The task is to find the biaxial strain in the (100) plane at which NaLi3H4 (Pmmm) has a mean nearest-neighbour distance of 2.0537 Å, within 0.0020 Å. The calculations are carried out with PBE in VASP 6.6.1. Calculations can only be run at the following settings: -1.5, -0.75, 0, +0.75 and +1.5 %.

The first calculation is made at -1.5 % and gives 2.0377 Å.
At this stage the value is too low. We know that stretching a crystal usually moves its atoms apart, so we move to -0.75 % and obtain 2.0451 Å.
From a straight line through the two most recent points, the target lies near +0.12 %. At 0 %, the nearest available setting, the result is 2.0527 Å.
That is within the tolerance, so the search finishes after three runs.